For InAs (zinc blende), the question is which share of As replaced by P gives a longitudinal speed of sound of 4.492 km/s within 0.040 km/s. Each run is a PET-MAD-S 1.6 calculation in UPET. The answer is limited to the computed settings, which are 0, 25, 50, 75 and 100 %.

The first run, at 0 %, gives 3.948 km/s.

A value below the target at the end of the range leaves only one direction open. The run with 50 % comes next and gives 4.310 km/s.

A straight line through the last two runs reaches the target at about 75 %. The nearest available setting, 75 %, gives 4.499 km/s.

The run at 75 % gives 4.499 km/s, which meets the target of 4.492 km/s.